# Volume per atom of HfSiO4 (I4_1/amd) as a function of strain along [001] under uniaxial stress

For HfSiO4 (I4_1/amd), the strain along [001] under uniaxial stress is varied until the volume per atom reaches 10.648 Å³, within 0.004 Å³. Each value comes from PBEsol in VASP 6.6.1. The calculations can be run at -1, -0.5, 0, +0.5 and +1 % and at no other settings.

At 0 %, the calculation gives 10.693 Å³.

So far the result is too high. It is known that stretching a crystal usually gives it more volume, so -1 % is the next setting to try. It gives 10.649 Å³.

The result lies within the tolerance, and the search ends after two runs.